**Picking one of the films with (11-20) faces by its electron affinity**

The task is to find, among 11 films with (11-20) faces, a crystal whose electron affinity is 3.97 eV to within 0.06 eV. Each candidate is calculated in turn with r2SCAN+D4, using VASP. All calculations start from structures that were relaxed with PBE in a previous step. From earlier calculations we know the band gap of each candidate, and these values are collected in the table that follows.

| candidate | crystal structure | film | band gap (eV) |
|---|---|---|---|
| Si3C(11-20) | P3m1 | 3.4 Å | 0.271 |
| LiGaSe2(11-20) | – | 8 Å, Se at the surface | 1.719 |
| GaInAsP(11-20) | P3m1 | 4.1 Å | 2.144 |
| Cd2SeS(11-20) | P3m1 | 8.6 Å | 2.080 |
| GaInSb2(11-20) | P3m1 | 4.5 Å | 1.547 |
| Ga2InSb2As(11-20) | P3m1 | 4.4 Å | 1.410 |
| Al8BiSbAs4P2(11-20) | – | 8 Å, Bi at the surface | 1.169 |
| MgCd2Te3(11-20) | P3m1 | 7.0 Å | 2.153 |
| Li2Ga2TeSe3(11-20) | – | 8 Å, Te at the surface | 1.594 |
| Mg3ZnO4(11-20) | P3m1 | 8.2 Å | 2.772 |
| LiCl(11-20) | wurtzite | 7.9 Å | 6.657 |

Earlier results for films with (11-20) faces show that those with a larger band gap mostly have a smaller electron affinity, and we use this to guide the choice of candidates. As a first candidate we take Si3C(11-20), which gives 4.48 eV. Because the value is above the target, we look for a larger band gap and take Al8BiSbAs4P2(11-20) (1.169 eV). Its result is 4.07 eV. From the last two results, a linear estimate gives a band gap of roughly 1.388 eV. Among the candidates left, Ga2InSb2As(11-20) is nearest with 1.410 eV. The result is 3.81 eV. No untried candidate has a band gap between 1.169 eV and 1.410 eV, which is the range that the results so far and the guiding rule point to for the crystal we are after. The search for a crystal meeting the target of 3.97 eV therefore finishes after three runs without a match, and the best result remains that of Al8BiSbAs4P2(11-20), at 4.07 eV.